Goal: find the biaxial strain in the (0001) plane at which the in-plane stress of Mg (hcp) reaches -0.8 GPa, within 0.1 GPa. Calculations with PW91 in Quantum ESPRESSO answer this. We can run at -2, -1, +1 and +2 %, nothing in between.

Run one is at -2 % and gives -1.6 GPa. More stretching needs more tensile stress. With the current value too low, that points to -1 %, which gives -0.9 GPa. Close enough to -0.8 GPa, and the search stops here.